# Search for a given mean nearest-neighbour distance among crystals of space group Pmc2_1

For 12 crystals of space group Pmc2_1, the mean nearest-neighbour distance is calculated successively with PET-OMAD-S+D3(BJ) in UPET until one is found with a value of 1.91 Å, within 0.03 Å. Each candidate's mean atomic mass has been determined previously and is shown below.

```
candidate  mean atomic mass (u)
InAlN2                     42.5
TaVO5                      44.6
ZnBeS2                     34.6
AlBN2                      16.5
GaInN2                     53.1
ZrHfPb2S6                  87.6
W2SeS3                     90.5
YGaN2                      46.7
ZnCd3Se4                   89.8
ScGaN2                     35.7
Ga3AlN4                    36.5
Ga3InN4                    47.5
```

The choice of candidates rests on earlier findings for crystals of space group Pmc2_1, according to which their mean atomic masses and mean nearest-neighbour distances mostly increase together.

For W2SeS3, the first candidate, the mean nearest-neighbour distance is found to be 2.41 Å. Since the value exceeds the target, the search turns to a crystal with a lower mean atomic mass, namely Ga3InN4 (47.5 u). The result is 1.96 Å. A straight line through the last two results places the target at a mean atomic mass of about 42.7 u. Among the remaining candidates, InAlN2 comes nearest, with 42.5 u, and gives 1.95 Å. A linear estimate from the last two results puts the target near a mean atomic mass of 22.5 u. Of the candidates still available, AlBN2, at 16.5 u, is closest, and its calculation yields 1.65 Å. According to a straight line through the two most recent results, the target corresponds to a mean atomic mass of about 39.0 u. The candidate closest to this value is Ga3AlN4, with 36.5 u, and it produces 1.91 Å. The value lies within the tolerance of the target, and the crystal sought has been identified after five runs.